**Searching point defects in crystals that contain magnesium for a target maximum gap near the Fermi level**

The search asks which of 11 point defects in crystals that contain magnesium has a maximum gap near the Fermi level of 0.662 eV, within 0.050 eV. The maximum gap near the Fermi level is calculated with PBE in VASP 6.6.1, one candidate at a time. The following table lists the candidates together with their change in volume per atom, which earlier calculations had already provided.

| candidate | crystal structure | defect | change in volume (%) |
|---|---|---|---|
| MgZn3O4 | I-42m | Ga-doped, cell of 32 atoms | 0.719 |
| MgZn2CdS4 | R3m | Ga-doped, cell of 32 atoms | 1.406 |
| MgTi2MnO6 | R3 | Sc-doped, cell of 40 atoms | 0.049 |
| Mg2SiGeO6 | R3 | Fe-doped, cell of 40 atoms | −0.376 |
| Mg2SiGeN4 | Pc | O-doped, cell of 32 atoms | 1.295 |
| MgSO4 | Cmcm | 25% Cu | 0.966 |
| MgSnAs2 | I-42d | Ga-doped, cell of 32 atoms | −1.372 |
| MgCdTe2 | R3m | V-doped, cell of 28 atoms | −1.044 |
| Mg4Te2SeS | Pm | Bi-doped, cell of 32 atoms | 1.973 |
| MgGa4CdO8 | F-43m | 25% Sn | 7.829 |
| MgZn2Cd2O5 | R3m | Sb-doped, cell of 30 atoms | 0.286 |

For point defects in crystals that contain magnesium, earlier results show that the change in volume per atom and the maximum gap near the Fermi level mostly rise together, with a larger change in volume per atom usually meaning a larger maximum gap near the Fermi level. This pattern guided which candidates were tried. The search begins with Ga-doped MgZn3O4, and the calculation gives 1.143 eV. Since the value lies above the target, the search moves to a smaller change in volume per atom and takes Sc-doped MgTi2MnO6 (0.049 %), which yields 1.093 eV. To bring the value down, the search turns to V-doped MgCdTe2, which has a smaller change in volume per atom of −1.044 %. Its result is 0.677 eV. This crystal is therefore the one the search was looking for, found after three runs.